We want to find, among 10 crystals of three elements, a crystal with a mean nearest-neighbour distance of 2.496 Å, allowing 0.030 Å either way. The mean nearest-neighbour distance is calculated for one candidate after another with RPBE in ABINIT. For every candidate, the mean atomic mass is already known. The table lists it.

| candidate | structure | mean atomic mass (u) |
|---|---|---|
| ScAlN2 | P-6m2 | 25 |
| TaSiGe | I4mm | 94 |
| YAlN2 | P-6m2 | 36 |
| MoSiGe | I4mm | 66 |
| GaAlN2 | P-4m2 | 31 |
| B2PN | P3m1 | 17 |
| Si2GeSn | R3m | 62 |
| Al2PN | P3m1 | 25 |
| Al4As3P | P-43m | 45 |
| Mg2SeS | P3m1 | 40 |

For crystals of three elements, earlier results suggest that a higher mean atomic mass usually goes with a larger mean nearest-neighbour distance. This helps us decide which candidate to try.

First up is YAlN2, for which we obtain 2.179 Å.

To bring the value up toward the target, we try Si2GeSn, with a higher mean atomic mass of 62 u. The result is 2.504 Å.

This lies within the tolerance, so the search ends with this crystal.